## Looking through point defects in crystals that contain nitrogen for the right substitution energy

The task here is to pick out, from 12 point defects in crystals that contain nitrogen, one with a substitution energy of -3.55 eV to within 0.20 eV. The substitution energy is calculated one crystal after another, using MACE-MPA-0 in MACE. From earlier calculations, the change in volume per atom of each candidate is already known:

| candidate | crystal structure | defect | change in volume (%) |
|---|---|---|---|
| Si2N2O | Cmc2_1 | S-doped, cell of 30 atoms | 2.911 |
| Sc4AlInN6 | C2 | C-doped, cell of 48 atoms | 0.611 |
| Zr5C3N2 | R-3m | Nb-doped, cell of 30 atoms | -0.864 |
| GaAlN2 | P3m1 | Ge-doped, cell of 48 atoms | 0.569 |
| Zr4CN3 | Cmmm | S-doped, cell of 32 atoms | 2.597 |
| ScInN2 | R-3m | Ti-doped, +1.6% biaxial strain in the (0001) plane, cell of 28 atoms | -1.208 |
| Al2InN3 | P6_3mc | O-doped, cell of 36 atoms | 0.277 |
| Zn3N2 | Ia-3 | Cd-doped, cell of 40 atoms | 1.625 |
| Ge2SiN4 | I-42d | S-doped, cell of 28 atoms | 5.035 |
| HfTi3CN3 | R3m | Nb-doped, +4.5% biaxial strain in the (0001) plane, cell of 32 atoms | 0.275 |
| Al2GaIn3N6 | Cm | P-doped, cell of 24 atoms | 4.867 |
| BN | wurtzite | C-doped, −0.75% biaxial strain in the (0001) plane, cell of 36 atoms | 0.926 |

Among point defects in crystals that contain nitrogen, a larger change in volume per atom has mostly gone with a higher substitution energy in earlier results, so the search uses that as a guide.

Candidate 1 is S-doped Si2N2O, with a substitution energy of 3.44 eV. Too high. Going to a smaller change in volume per atom, I picked Ti-doped ScInN2 (-1.208 %), which gives -3.45 eV. So this crystal is the one, and no further candidates need checking.